**Search for a target ionisation energy among films that contain molybdenum**

The aim is to find which of 9 films that contain molybdenum has an ionisation energy of 5.31 eV, within 0.10 eV. The ionisation energy is calculated for one candidate at a time with PBE in the unnamed code.

From earlier calculations, the band gap of each candidate is known. The values are given in the following table.

| candidate | crystal structure | film | band gap (eV) |
|---|---|---|---|
| Cs2TlMoF6(110) | Fm-3m | 10.1 Å | 0.69 |
| InMo3Te3(0001) | P6_3/m | 9.2 Å | 0.17 |
| ReMoTe2S2(110) | Imm2 | 10.2 Å | 0.20 |
| MoPbO4(001) | I4_1/a | 9.2 Å | 2.71 |
| Sr2NiMoO6(100) | I4/m | 11.1 Å | 0.19 |
| MnMoO4(001) | P2/c | 7.5 Å | 0.45 |
| In2MoO6(001) | P4_2/mnm | 4.8 Å | 0.94 |
| Ba2ZnMoO6(110) | Fm-3m | 5.8 Å | 2.11 |
| SrMoO4(001) | I4_1/a | 6.1 Å | 3.81 |

For films that contain molybdenum, earlier results indicate that the ionisation energy is mostly higher when the band gap is larger. This rule guided the next choice. The search begins with In2MoO6(001), which gives 5.16 eV. The value is under the target. Next is Ba2ZnMoO6(110), whose band gap is larger, at 2.11 eV. The result is 5.27 eV. Since the result agrees with 5.31 eV, this crystal is the one that was looked for.